The question is which pressure brings the lattice parameter c of In4GeC2 (R3m) to 38.6082 Å, within 0.0800 Å. Runs with rev-vdW-DF2 in VASP 6.6.1 are used to find it. Only the settings 0, 2, 4 and 8 GPa are accessible in the calculations.

The initial setting is 8 GPa. It gives 37.9856 Å. The value obtained so far was too low. It is known that pressure usually shortens the lattice parameters. The next run therefore used 4 GPa, on the side this points to. It gave 38.4512 Å. Drawing a straight line through the last two points places the target near 2.7 GPa. At 2 GPa, the nearest setting, the result is 38.8367 Å. The settings 2 GPa and 4 GPa are adjacent in the available range. The target, 38.6082 Å, falls between their results. Neither result is within the tolerance, so no setting meets the target. The nearest result comes from 4 GPa and is 38.4512 Å. Linear interpolation between the two places the target at about 3.2 GPa.